### Determination of the strain along [0001] under uniaxial stress yielding a specified transverse strain for CuSn (NiAs type)

A transverse strain of -0.413 %, within 0.050 %, was sought for CuSn (NiAs type) by varying the strain along [0001] under uniaxial stress. All runs were performed with PBEsol in VASP. Results can be obtained at -2, -1, +1 and +2 %, and at no other settings.

A first run was made at +2 % and gave -0.530 %.

Because a crystal that is stretched in one direction usually shrinks across it, a value that is too low indicates on which side the next setting should lie. Accordingly, -1 % was tried, with a result of 0.259 %.

As the target is bracketed by -1 % and +2 %, the next calculation was carried out at +1 %, which gave -0.260 %.

The search was concluded without success. Neighbouring settings +1 % and +2 % give results on either side of -0.413 %, but outside the tolerance. A linear estimate puts the target at roughly +1.6 %, while the best available result is -0.530 %, for +2 %.